Which of 16 films with (110) faces had an electron affinity of 4.6 eV, to within 0.1 eV, was determined by calculating one candidate at a time with PBEsol in VASP.

The band gap of each candidate was known from earlier calculations and is listed in the table below.

| candidate | crystal structure | film | band gap (eV) |
|---|---|---|---|
| HfSiO4(110) | F-43m | 11.6 Å | 0.93 |
| HgS(110) | zinc blende | 8.4 Å | 0.71 |
| AlSb(110) | zinc blende | 10.9 Å | 0.43 |
| NaBr(110) | rock salt | 16.7 Å | 3.64 |
| Be5Sn5As4P6(110) | – | 10 Å, As at the surface | 0.22 |
| YAl2N3(110) | Cmc2_1 | 5.0 Å | 1.76 |
| Ga2InAs3(110) | Cmc2_1 | 8.0 Å | 1.30 |
| Si(110) | diamond | 7.7 Å, H-capped | 1.09 |
| MgZnHF3(110) | Cmcm | 13.5 Å | 5.08 |
| LiSi2N3(110) | Cmc2_1 | 13.8 Å | 3.72 |
| GaCuS2(110) | I-42d | 3.8 Å | 2.24 |
| Ga2SbAs(110) | – | 9 Å, As at the surface | 0.57 |
| MgCdTe2(110) | I-42d | 4.6 Å | 2.39 |
| ScAlN2(110) | P4/mmm | 12.9 Å | 1.14 |
| CdTe(110) | zinc blende | 9.1 Å | 1.43 |
| GaAs(110) | zinc blende | 8.0 Å | 0.91 |

Since earlier results for films with (110) faces had mostly paired a larger band gap with a smaller electron affinity, this relation was used to pick the next candidate.

1. Calculation began with Ga2SbAs(110), whose electron affinity came out at 4.2 eV.
2. Since the value was below the target, the search moved to a smaller band gap with Be5Sn5As4P6(110), at 0.22 eV, which gave 4.7 eV.

This crystal met the tolerance, and the search stopped after two runs.